Which of 11 films that contain zinc has an electron affinity of 4.60 eV (tolerance 0.05 eV)? Candidates are evaluated sequentially with HSE06 in VASP. The calculations used structures relaxed at the r2SCAN level.

For each candidate, the band gap is available from earlier calculations and is given in the table below.

```
candidate          crystal structure    film  band gap (eV)
ZnHgSeS(11-20)                   R3m   6.0 Å            2.3
ZnO(110)                   rock salt   9.0 Å            1.5
ZnSnAs2(110)                   I-42d   4.1 Å            1.6
ZnHgTeSe(11-20)                 P3m1   8.5 Å            1.9
ZnCd4Te4Se(11-20)                R3m   6.7 Å            2.3
MgZnCd3Te5(11-20)                R3m   6.8 Å            2.5
ZnGeN2(11-20)                    R3m   8.0 Å            1.4
ZnCdO2(11-20)                    R3m   6.9 Å            2.2
ZnHg4Te5(11-20)                  R3m   4.5 Å            2.1
ZnCu2GeSe2S2(110)             Pmn2_1  10.0 Å            2.1
Zn2BeSe2S(11-20)                P3m1   9.5 Å            3.3
```

Among films that contain zinc, previous calculations indicate that those with a larger band gap mostly have a smaller electron affinity, which is used to select the next candidate.

For ZnHg4Te5(11-20), the first candidate, the calculated electron affinity is 3.45 eV.

The value falls short of the target. ZnGeN2(11-20), whose band gap is smaller at 1.4 eV, is calculated next. It gives 4.69 eV.

A straight line through the last two results places the target at a band gap of about 1.5 eV. The closest remaining candidate is ZnO(110) (1.5 eV), which gives 4.60 eV.

With this result, the crystal matching the target of 4.60 eV is found.